We ask which of 14 sheets that contain sulfur has a minimum direct gap of 0.58 eV, within 0.06 eV. The minimum direct gap is calculated with PBE+D3(BJ) in VASP, one candidate at a time. Earlier calculations provide the mean nearest-neighbour distance for all of the candidates, summarised in the table that follows.

```
candidate                      form  mean nearest-neighbour distance (Å)
PtSn2Se4S2             single layer                                 2.54
BeSnS2                     4 layers                                 2.21
PtS2                       3 layers                                 2.39
WTeS                       3 layers                                 2.52
GaTlS2                 single layer                                 2.48
BiSbTe2S    turned 180°, Te over Sb                                 2.96
ZrHfSe2S2                  3 layers                                 2.58
Bi3SbTe3S3                 2 layers                                 2.89
SiSeS                  single layer                                 2.37
WMoTeS3                single layer                                 2.45
P2S3                       2 layers                                 2.14
AlInS3                 single layer                                 2.40
BiSbS3       turned 180°, S over Bi                                 2.73
GaSbSe2S               single layer                                 2.63
```

Earlier results give a useful pointer here: among sheets that contain sulfur, those with a larger mean nearest-neighbour distance tend, in most cases, to have a smaller minimum direct gap.

1. The first candidate is BiSbS3, and its minimum direct gap comes out as 0.67 eV.
2. Since the value is too high, we move to a crystal with a larger mean nearest-neighbour distance, namely Bi3SbTe3S3 at 2.89 Å. Its result is 0.54 eV.

This crystal is therefore the one being looked for, and the search stops.